Tuning the effective hole mass of Mo4Te5S3 (Pm) by share of Te replaced by Se

For Mo4Te5S3 (Pm), the share of Te replaced by Se is sought at which the effective hole mass comes to 1.077 mₑ, with a tolerance of 0.030 mₑ. Each run uses LDA as implemented in SIESTA. The available runs are restricted to the settings 0, 20, 60, 80 and 100 %.

Starting at 0 %, the calculation returns 1.784 mₑ. Because the initial run was made at the extreme setting and its value was too high, the search could continue in one direction only. At 20 % the value is 1.596 mₑ. Drawing a straight line through the two most recent results gives about 75 % for the target. The run at 80 %, the nearest available setting, gives 1.072 mₑ. The value is within the tolerance of the target, so the search stops here, after three runs in total.